Which of 15 crystals of space group P6_3/mmc that contain carbon has a mean nearest-neighbour distance of 2.4855 Å, within 0.0100 Å? We calculate the mean nearest-neighbour distance with r2SCAN+SOC in the unnamed plane-wave code, one candidate at a time.

The following list shows the mean atomic mass, known for all candidates.

\begin{tabular}{lr}
\hline
candidate & mean atomic mass (u) \\
\hline
GaMo2C & 68.4 \\
MoC & 54.0 \\
Sc2GaC & 42.9 \\
Hf3AlC2 & 97.7 \\
Zr2GaC & 66.0 \\
Ti3Al3C5 & 25.9 \\
Nb3AlC2 & 55.0 \\
Nb2GaC & 66.9 \\
Zr3Al3C5 & 37.7 \\
Ti3AlC2 & 32.4 \\
Hf2GaC & 109.7 \\
Nb2AlC & 56.2 \\
Hf2InC & 121.0 \\
Nb2GeC & 67.6 \\
Hf3Al3C5 & 61.5 \\
\hline
\end{tabular}

Earlier results for crystals of space group P6_3/mmc that contain carbon show a trend: the mean atomic masses and mean nearest-neighbour distances mostly rise together. This trend steers the choice of the next candidate.

The candidate Zr2GaC goes first and gives 2.4712 Å. That is too low, so the next candidate has a higher mean atomic mass: GaMo2C, at 68.4 u. It gives 2.2728 Å. Against the rule of thumb, GaMo2C lands further from the target. The mean atomic mass is clearly not the only factor. Since the value is too low, we choose Hf2GaC, whose mean atomic mass is higher at 109.7 u. Its result is 2.4295 Å. The result stays under the target. The next candidate, Hf2InC, has a higher mean atomic mass (121.0 u) and gives 2.4821 Å. That is within the tolerance, so this crystal is the one sought. The search stops here.